### Control of the volume per atom of Al2GaIn3Sb6 (P3m1) by biaxial strain in the (11-20) plane

Using GPAW with PBEsol, we search for the biaxial strain in the (11-20) plane that brings the volume per atom of Al2GaIn3Sb6 (P3m1) to 31.362 Å³ within 0.030 Å³. Calculations are available only at -1.5, -1, -0.5 and 0 %.

The run at 0 % returns 31.550 Å³. Because stretching a crystal usually gives it more volume, a value that is too high points to -1 %. It gives 31.162 Å³. The last two results, joined by a straight line, meet the target near -0.48 %. At -0.5 %, the closest available setting, the value is 31.366 Å³. With this result within tolerance, the search for 31.362 Å³ ends.

The complete sequence of runs is given in the following table.

```json
[
  {"strain (%)": 0, "volume per atom (Å³)": 31.550},
  {"strain (%)": -1, "volume per atom (Å³)": 31.162},
  {"strain (%)": -0.5, "volume per atom (Å³)": 31.366}
]
```